At which isotropic strain does the band gap of Si (P6_3/mmc) equal 0.53 eV, within 0.01 eV? Calculations with r2SCAN in the unnamed plane-wave code settle it. The search is limited to -1.06, 0, +0.92 and +2.72 %. Runs cannot be made at any other setting.

The search starts at 0 %. The result is 0.61 eV. The value is above the target. One run does not show which way to go. So a second run is made at +2.72 %, giving 0.77 eV. The last two runs suggest, on a straight line, a setting of about -1.36 %. The nearest available one is -1.06 %. At -1.06 %, the value is 0.54 eV. The target is met. The search ends here, after three runs.